# Search among crystals of space group P-6m2 for a given maximum zone-centre phonon frequency without LO shift

We search 11 crystals of space group P-6m2 for a maximum zone-centre phonon frequency without LO shift of 212.7 cm⁻¹, within 20.0 cm⁻¹. One candidate is calculated at a time, with PBE+D3(BJ) in GPAW.

Below is the bulk modulus for each candidate. These values come from earlier calculations.

```json
[
  {"candidate": "WMoS4", "bulk modulus (GPa)": 64},
  {"candidate": "InTe", "bulk modulus (GPa)": 25},
  {"candidate": "AlBPN", "bulk modulus (GPa)": 85},
  {"candidate": "AlBP2", "bulk modulus (GPa)": 55},
  {"candidate": "ReSnS4", "bulk modulus (GPa)": 53},
  {"candidate": "WSeS", "bulk modulus (GPa)": 62},
  {"candidate": "GaInSe2", "bulk modulus (GPa)": 30},
  {"candidate": "WMo3S8", "bulk modulus (GPa)": 63},
  {"candidate": "WMoO4", "bulk modulus (GPa)": 107},
  {"candidate": "InSe", "bulk modulus (GPa)": 28},
  {"candidate": "GaInSeS", "bulk modulus (GPa)": 31}
]
```

Earlier results for crystals of space group P-6m2 show that those with a higher bulk modulus mostly have a higher maximum zone-centre phonon frequency without LO shift. This guides the choice.

First candidate: ReSnS4. Result: 395.6 cm⁻¹.

Above the target, so we move to a lower bulk modulus. GaInSeS has 31 GPa and gives 326.9 cm⁻¹.

Too high. We pick a candidate with a lower bulk modulus, InTe (25 GPa). The result is 200.9 cm⁻¹.

This is the one that was looked for. The search stops after three runs.